Among 10 crystals that contain rubidium, I want one whose formation energy is -2.05 eV/atom, within 0.10 eV/atom. I run RPBE in SIESTA 5.4.2, one candidate after another.

Each candidate with its known mean atomic mass:

| candidate | structure | mean atomic mass (u) |
|---|---|---|
| Rb4CuSbBr3 | P-6m2 | 85 |
| RbC8 | Fddd | 20 |
| RbLaZr2O6 | P4/mmm | 50 |
| Rb4CuPBr3 | P-6m2 | 75 |
| RbLaSn2O6 | P4/mmm | 56 |
| RbLaTi2O6 | P4/mmm | 42 |
| Rb5Au3 | P3m1 | 127 |
| RbBa3 | P6_3/mmc | 124 |
| RbLaHf2O6 | P4/mmm | 68 |
| RbKBa6 | P-6m2 | 119 |

For crystals that contain rubidium, I know from earlier results that the formation energy is mostly higher when the mean atomic mass is higher. I pick candidates accordingly.

First candidate: Rb4CuPBr3. Result: -1.28 eV/atom. That is above the target. Next is RbLaSn2O6, with a lower mean atomic mass of 56 u. Result: -2.00 eV/atom. That is the crystal sought. I needed two runs to find it.